# Identifying a crystal with a target bulk modulus among crystals that contain strontium

We sought, among 15 crystals that contain strontium, a crystal with a bulk modulus of 59 GPa to within 6 GPa. Candidates were calculated one after another with PET-MAD-S 1.6 using UPET.

The following table gives the mean nearest-neighbour distance of the candidates, taken from earlier calculations.

```
candidate	structure	mean nearest-neighbour distance (Å)
SrLi2CdSb2	Pmc2_1	2.91
BaSrSn6	Fm-3m	3.48
SrAlS2F	P4/mmm	2.34
BaSrF4	P4/nmm	2.58
SrZn2Ga2	Imm2	2.70
RbKSr2Cl6	Cmmm	2.96
Sr2VGaO6	P4/mmm	2.04
BaSrF4	R-3m	2.54
BaSrF4	P4/mmm	2.56
RbSr2AsI2	P-6m2	3.35
SrCdF4	R-3m	2.35
SrGeO3	cubic perovskite	2.06
Sr2AuPd3Ge4	C222	2.70
SrMg2Bi2	P-3m1	3.05
NaSr2SiBr	P4mm	3.00
```

Earlier results establish a tendency within crystals that contain strontium: those with a larger mean nearest-neighbour distance mostly have a lower bulk modulus. The candidates were chosen with this in mind.

1. For SrLi2CdSb2, the first candidate, the calculation yields 27 GPa.
2. To raise the result, we selected a crystal with a smaller mean nearest-neighbour distance: SrZn2Ga2, at 2.70 Å. Its calculation yields 56 GPa.

The result for SrZn2Ga2, 56 GPa, lies within the tolerance, and the search ends after two runs.